In this part we want to find the strain along [100] under uniaxial stress at which the volume per atom of ZrHfTi2Te8 (P2/m) reaches 28.004 Å³, within 0.020 Å³. To answer this we ran calculations with rev-vdW-DF2 in Quantum ESPRESSO 7.5. Only the settings -2.25, -1.5, -0.75 and 0 % were possible for the runs.

We started at 0 % and got 28.226 Å³.

So far the value is too high. We know that stretching a crystal usually gives it more volume, so the next step was -0.75 %, which gave 28.111 Å³.

A linear estimate based on the last two runs gives about -1.45 %. We ran -1.5 %, as close to that as possible, and obtained 28.001 Å³.

That is within the tolerance, so the search stops here.